# Matching a wanted elastic constant C33 among crystals of space group P3m1

Among 13 crystals of space group P3m1, I looked for an elastic constant C33 of 165.1 GPa to within 10.0 GPa, calculating one candidate at a time with GFN1-xTB in tblite. For each candidate, the mean nearest-neighbour distance is known from earlier calculations. Here are the values.

<table>
<tr><th>candidate</th><th>mean nearest-neighbour distance (Å)</th></tr>
<tr><td>Al2GaP3</td><td>2.4082</td></tr>
<tr><td>Ga6SbAs2P3</td><td>2.4687</td></tr>
<tr><td>TaSi5C6</td><td>1.9385</td></tr>
<tr><td>Ge3Sn4Pb</td><td>2.6542</td></tr>
<tr><td>Ga2InAs3</td><td>2.4821</td></tr>
<tr><td>ZrSi3Ge3C</td><td>2.2725</td></tr>
<tr><td>Al2Ga4As3P3</td><td>2.4346</td></tr>
<tr><td>Si4Ge3Sn5</td><td>2.5247</td></tr>
<tr><td>Al6SbP5</td><td>2.4004</td></tr>
<tr><td>TiSi4C5</td><td>1.9233</td></tr>
<tr><td>AlGa3In2P6</td><td>2.4386</td></tr>
<tr><td>Ga2InBAs4</td><td>2.3285</td></tr>
<tr><td>AlGa5As6</td><td>2.4774</td></tr>
</table>

Earlier results offer a useful hint for crystals of space group P3m1. Those with a larger mean nearest-neighbour distance mostly have a lower elastic constant C33, so I chose with that in mind.

1. The first candidate is Ge3Sn4Pb, and its elastic constant C33 comes out as 101.7 GPa.
2. That is too low, so next comes a crystal with a smaller mean nearest-neighbour distance: Si4Ge3Sn5, with 2.5247 Å. It gives 120.1 GPa.
3. The linear estimate from the last two results is a mean nearest-neighbour distance of about 2.2080 Å. ZrSi3Ge3C, with 2.2725 Å, is nearest among those left and gives 172.0 GPa.

So this is the crystal the search was meant to find.